Objective: the biaxial strain in the (001) plane at which Al3SbAs2 (Cm) has a minimum direct gap of 1.819 eV, to within 0.007 eV. Method: HSE06@PBE as implemented in GPAW 26.7.0. The calculations used structures relaxed at the r2SCAN level. Calculations are available only at the following settings: 0, +1, +2 and +3 %.

The search starts at +3 %, giving 1.840 eV. With the first result, obtained at the end of the range, exceeding the target, the remaining candidates all lie on one side. +2 % follows and yields 1.820 eV. As this is within tolerance of the target value, no further runs are needed.